At which pressure does the volume per atom of ScAgF4 (P4/mmm) reach 15.1 Å³, within 0.1 Å³? Calculations with PBEsol in Quantum ESPRESSO 7.5 are used to find it. No settings other than 0, 4, 8 and 16 GPa can be run.

The search begins at 0 GPa, which gives 16.8 Å³. Pressure lowers the volume per atom. With the value too high, 8 GPa is the next setting, and it yields 15.1 Å³. This is within the tolerance, and the search ends after two runs.